We look for the biaxial strain in the (100) plane that brings the volume per atom of In4Te3S3 (Cm) to 26.0 Å³, to within 0.1 Å³, with PBE+D3(BJ) calculations run in GPAW. No setting other than -3, -2, -1 and 0 % can be run.

A first calculation at 0 % yields 26.8 Å³. The value so far is too high. Since stretching a crystal usually gives it more volume, the next setting is -1 %, which gives 26.5 Å³. A straight line through the last two results points to roughly -2.7 %. We take -3 %, the nearest setting available, and get 26.0 Å³. The result is close enough to 26.0 Å³, and the search ends here.